It was to be determined which of 13 crystals that contain nitrogen has an effective hole mass of 0.64 mₑ within 0.03 mₑ. Candidates were calculated one after the other using VASP 6.6.1 at the PW91 level.

The candidates are listed below together with their band gap, taken from earlier calculations.

| candidate | structure | band gap (eV) |
|---|---|---|
| Zn4Si2GeSnN8 | P1 | 1.737 |
| AlIn2N3 | Cmc2_1 | 0.892 |
| AlN | zinc blende | 3.341 |
| YScAl2N4 | C2 | 1.073 |
| InAlN2 | P-4m2 | 1.041 |
| Li2CN2 | I4/mmm | 3.780 |
| AlGa2P2N | Imm2 | 0.377 |
| GaAlN2 | P-4m2 | 2.678 |
| Zn2SiSnN4 | Pc | 1.184 |
| GaN | zinc blende | 1.560 |
| ScAlN2 | P4/mmm | 0.727 |
| MgGeN2 | R-3m | 2.250 |
| ScAlN2 | P-4m2 | 2.168 |

Among crystals that contain nitrogen, a larger band gap has mostly been found together with a larger effective hole mass in earlier results. The choice of the next candidate is guided by this. The first candidate was Li2CN2, for which an effective hole mass of 1.14 mₑ was obtained. Since the last result was too high, a candidate with a smaller band gap was taken. For GaAlN2 (2.678 eV), 0.52 mₑ was obtained. The value falls short of the target. Accordingly, AlN, whose band gap is larger at 3.341 eV, was calculated next and yielded 0.66 mₑ. This crystal is therefore the one that was sought, and the search is ended.